In this example, the question is at which share of S replaced by Te the density of Zn4CdSe2S3 (R3m) reaches 5.094 g/cm³, within 0.040 g/cm³. To answer it, we run calculations with LDA in VASP 6.6.1. Before you choose, check which settings are available. The calculations exist only for 0, 16.7, 50, 83.3 and 100 %.

At 16.7 %, the first run comes out at 5.173 g/cm³. Too high so far. One run is not enough to tell the direction, so the next calculation is at 83.3 %, giving 5.735 g/cm³. Using a straight line through the two latest results, the estimate is about 7 %. The closest setting we can use is 0 %, and it yields 4.990 g/cm³. The search ends without a match. The target of 5.094 g/cm³ lies between the results for 0 % and 16.7 %, which are neighbouring settings, but neither result is within the tolerance. The closer one is 16.7 %, with 5.173 g/cm³. A straight line between the two results reaches the target at about 9 %.